Which pressure gives Ba2Hf2SO5 (Pmmm) the density we want?

The task is to find the pressure at which Ba2Hf2SO5 (Pmmm) has a density of 7.62 g/cm³, within 0.03 g/cm³, using PET-OMat-S calculations in UPET 0.3.1. The search is confined to 0, 3, 6, 9 and 12 GPa, as these are the only settings at which runs can be made.

To begin with, a calculation at 0 GPa yields 7.40 g/cm³. The result so far is too low, and physics points the way: pressure raises the density. Moving accordingly to 6 GPa gives 7.72 g/cm³. The last two points, joined by a straight line, suggest about 4.1 GPa. Taking the nearest setting, 3 GPa, the result is 7.56 g/cm³. The two neighbouring settings 3 GPa and 6 GPa straddle the target of 7.62 g/cm³, but neither result is close enough to count. The smaller miss belongs to 3 GPa, with 7.56 g/cm³. Joining the two results with a straight line puts the target at about 4.1 GPa.

Here are all of those runs side by side, in the order in which they were carried out.

| pressure (GPa) | density (g/cm³) |
|---|---|
| 0 | 7.40 |
| 6 | 7.72 |
| 3 | 7.56 |